The objective is a band gap of 2.16 eV for RuO4 (C2/c), to within 0.01 eV, by adjusting the pressure. Each run is an EV93 calculation in VASP 6.6.1. All crystal structures had been relaxed with r2SCAN+D3(BJ) before the present calculations were made. Calculations are available only at the following settings: 0, 1.5, 3 and 6 GPa.

The first run, at 0 GPa, gives 2.45 eV. The first run used the setting at one end of the available range, and its result was too high. Only settings on one side therefore remain, and the next run uses 1.5 GPa. It gives 2.35 eV. The linear estimate based on the last two runs is approximately 4.3 GPa. The closest setting that can be used is 3 GPa, and it yields 2.28 eV. Using a linear estimate from the last two runs, the target lies at about 5.6 GPa. The nearest available setting, 6 GPa, gives 2.16 eV. This satisfies the tolerance, and the search is concluded.